The question here is at which share of Mo replaced by Fe the mean nearest-neighbour distance of Mo (bcc) reaches 2.530 Å, within 0.010 Å. We answer it with PBE calculations in GPAW. The calculations are restricted to the following settings: 0, 25, 50, 75 and 100 %.

The first run, at 50 %, gives 2.608 Å. This is too high, and a single run does not show which way to go. A second run at 25 % gives 2.678 Å. Based on a linear estimate through the last two runs, the target should lie at about 78 %. At 75 %, the nearest available setting, the result is 2.534 Å. The search is therefore complete after three runs.